Finding the strain along [110] under uniaxial stress that gives Ta3Si (Pm-3n) a wanted transverse strain

We want the transverse strain of Ta3Si (Pm-3n) to be -0.74 %, within 0.09 %, and vary the strain along [110] under uniaxial stress to get there. The calculations use PBE in VASP 6.6.1. The calculations are limited to -3, -1.5, +1.5 and +3 %, and no other settings are possible.

At +1.5 % the result is -0.48 %.

So far the result is too high. From physics we know that a crystal that is stretched in one direction usually shrinks across it. Following that, the next run is at +3 %, which gives -0.92 %. The best that the available settings offer is +3 %, with -0.92 %, and that is still outside the tolerance. The target -0.74 % lies between the results for the neighbouring settings +1.5 % and +3 %. A straight line through those two results crosses the target at about +2.4 %.